A target minimum direct gap sought within films with (100) faces

This entry records the search for a crystal, among 12 films with (100) faces, with a minimum direct gap of 3.4 eV, within 0.1 eV. The minimum direct gap is calculated with PBEsol in VASP, one candidate at a time. For each candidate, the mean nearest-neighbour distance is available from earlier work and appears in the table below.

<table>
<tr><th>candidate</th><th>crystal structure</th><th>film</th><th>mean nearest-neighbour distance (Å)</th></tr>
<tr><td>CdHgS2(100)</td><td>Pmn2_1</td><td>8.3 Å</td><td>2.48</td></tr>
<tr><td>Al2GaP3(100)</td><td>Imm2</td><td>5.8 Å</td><td>2.34</td></tr>
<tr><td>Al2GaSb3(100)</td><td>Imm2</td><td>8.7 Å</td><td>2.65</td></tr>
<tr><td>Sr2LiReO6(100)</td><td>I4/m</td><td>11.0 Å</td><td>1.96</td></tr>
<tr><td>Mg5ZnO6(100)</td><td>–</td><td>13 Å, Mg at the surface</td><td>2.10</td></tr>
<tr><td>Te5Se(100)</td><td>C2</td><td>17.6 Å</td><td>2.76</td></tr>
<tr><td>Zn5TeSe2S2(100)</td><td>Imm2</td><td>4.0 Å</td><td>2.32</td></tr>
<tr><td>AlGa2P3(100)</td><td>C2</td><td>17.3 Å</td><td>2.35</td></tr>
<tr><td>NaBF4(100)</td><td>Cmcm</td><td>6.8 Å</td><td>1.56</td></tr>
<tr><td>Al2InP3(100)</td><td>Imm2</td><td>4.0 Å</td><td>2.33</td></tr>
<tr><td>CdCu2GeSe4(100)</td><td>I-42m</td><td>5.7 Å</td><td>2.33</td></tr>
<tr><td>La2Si3N4O3(100)</td><td>P-42_1m</td><td>11.7 Å</td><td>1.77</td></tr>
</table>

Earlier results for films with (100) faces show that those with a larger mean nearest-neighbour distance mostly have a smaller minimum direct gap. This trend guides the choice of the next candidate. For the first candidate, CdHgS2(100), the calculation yields 1.4 eV. With the value too low, Mg5ZnO6(100) is chosen next for its smaller mean nearest-neighbour distance of 2.10 Å. The calculation returns 3.4 eV. With this result inside the tolerance, the crystal sought has been found after two runs.